Among 13 crystals of space group P-4m2, we seek one with a minimum direct gap of 1.3 eV, allowing a deviation of 0.1 eV. Each candidate is calculated separately with HSE06@PBE, using GPAW 26.7.0. Structural relaxation was done in a separate, earlier step with PBEsol, and the values here were computed on the resulting structures.

The following table lists the candidates together with their mean atomic masses, which were available beforehand.

\begin{tabular}{lr}
\hline
candidate & mean atomic mass (u) \\
\hline
Zn2TeSe & 84.3 \\
ZrHf3Se8 & 104.9 \\
YNbO4 & 41.0 \\
Ga3AlN4 & 36.5 \\
ZnHgS2 & 82.5 \\
GeSnO4 & 42.6 \\
Mg2ZnCdO4 & 36.3 \\
Cd4Te3Se & 113.9 \\
SnSiO4 & 35.1 \\
AlGa7P8 & 47.7 \\
AlGa2InP4 & 50.6 \\
AlB3P4 & 22.9 \\
ZrSi3O8 & 25.3 \\
\hline
\end{tabular}

The choice of candidates followed a trend seen in earlier results for crystals of space group P-4m2, where a higher mean atomic mass mostly comes with a smaller minimum direct gap.

The search starts with ZrSi3O8, whose minimum direct gap comes out at 6.4 eV.

To bring the value down, the search turns to Cd4Te3Se, which has a higher mean atomic mass of 113.9 u. Its result is 1.3 eV.

With this the search ended, since this crystal meets the target of 1.3 eV, after two runs in total.